The task: find, among 11 crystals of three elements, a crystal whose band gap comes within 0.300 eV of 5.697 eV. GPAW computes one candidate after the other with HSE06@PBE. The atomic positions and cell shapes are relaxed beforehand with PBEsol. Below, each candidate appears with its known mean atomic mass.

| candidate | mean atomic mass (u) |
|---|---|
| Si2CO6 (C2) | 18 |
| In3AsP2 (Cm) | 80 |
| SrMg2As2 (P-3m1) | 57 |
| ZnPbTe2 (P-4m2) | 132 |
| Li2P2C (I4/mmm) | 18 |
| AlIn5P6 (P-4m2) | 66 |
| NaLi7F8 (Fm-3m) | 14 |
| GaIn3N4 (C2/m) | 59 |
| K2ZnO2 (Immm) | 35 |
| Li5TaO5 (C2/m) | 27 |
| Rb2Pt3S4 (Fmmm) | 98 |

Earlier data on crystals of three elements suggest that the mean atomic mass and the band gap move apart: a higher mean atomic mass mostly comes with a smaller band gap. The choice of candidates follows this.

AlIn5P6 goes first, with a band gap of 1.677 eV. That is too low, so we pick a crystal with a lower mean atomic mass: Si2CO6, with 18 u. It gives 8.239 eV. Drawing a straight line through the latest two points, we expect the target at a mean atomic mass of about 37 u. K2ZnO2, with 35 u, is the nearest choice and returns 1.995 eV. The last two results, joined by a straight line, suggest a mean atomic mass of about 25 u. Among those left, Li5TaO5 (27 u) fits best. Its result is 5.689 eV. This crystal fits the target, and the search finishes after four runs.